We search 10 crystals that contain scandium for one with an effective electron mass of 0.43 mₑ (to within 0.05 mₑ), calculating candidates one by one with PBEsol in ABINIT. For each candidate, the band gap is already known from earlier calculations:

| candidate | band gap (eV) |
|---|---|
| LiScO2 (P4_12_12) | 4.3 |
| MgSc2Se4 (spinel) | 1.0 |
| Sc2AlIn3N6 (Amm2) | 1.3 |
| ScAlIn2N4 (Cmmm) | 1.0 |
| Sc3GaN4 (Pm) | 1.1 |
| ScNbSiGeO8 (I-4m2) | 3.1 |
| Sc2AlGaSe6 (R3) | 0.8 |
| Li2ScInO4 (P-3m1) | 2.4 |
| Sc2AlN3 (P3m1) | 2.6 |
| Sc2AlBiO6 (R3) | 2.5 |

In earlier results for crystals that contain scandium, candidates with a larger band gap were mostly those with a larger effective electron mass. This informs which one we try next.

Our first calculation, for ScAlIn2N4, yields 0.16 mₑ. The value is too low, and Sc2AlIn3N6, having a larger band gap of 1.3 eV, is therefore examined. It gives 0.19 mₑ. The result is below the target. Next is Li2ScInO4, with a larger band gap of 2.4 eV, giving 0.41 mₑ. This is the crystal we were after, which completes the search.